To find out which biaxial strain in the (001) plane brought the maximum zone-centre phonon frequency without LO shift of In2WO6 (P4_2/mnm) to 821 cm⁻¹ (within 3 cm⁻¹), I did a series of calculations in UPET 0.3.1 with PET-MAD-S 1.6. The calculations could only be run at -2, -1, 0, +1 and +2 %.

I started at 0 %, which gave 849 cm⁻¹. Too high, and one point was not enough to know the direction. A second run at +1 % gave 836 cm⁻¹.

A linear estimate from the previous two points gave about +2.2 %. I ran the nearest available setting, +2 %, which gave 823 cm⁻¹. The result was within the tolerance, which ended the search after three runs.